**Which of the single layers meets the electron affinity requirement**

The task is to find which of 12 single layers has an electron affinity of 4.217 eV, within 0.100 eV. We calculate the electron affinity one candidate at a time with rVV10 in VASP 6.6.1. Earlier calculations give the band gap of each candidate, as listed below.

| candidate | band gap (eV) |
|---|---|
| HfW2O8 | 3.749 |
| BN | 4.430 |
| W2MoS6 | 1.695 |
| NbBr2O | 0.855 |
| CdNiCl4 | 1.397 |
| ThTe2I2 | 1.373 |
| PbO | 2.456 |
| PtSnSe4 | 0.755 |
| WMoSe4 | 1.407 |
| InS | 1.496 |
| CoCl2 | 0.495 |
| Ge2BrN | 1.129 |

The choice draws on earlier results for single layers: where the band gap is larger, the electron affinity is mostly smaller.

The first calculation, for BN, returns an electron affinity of 1.418 eV. To raise the value, we pick a crystal with a smaller band gap, W2MoS6 at 1.695 eV. It gives 4.208 eV. The result lies within the tolerance, so this is the crystal we look for, found after two runs.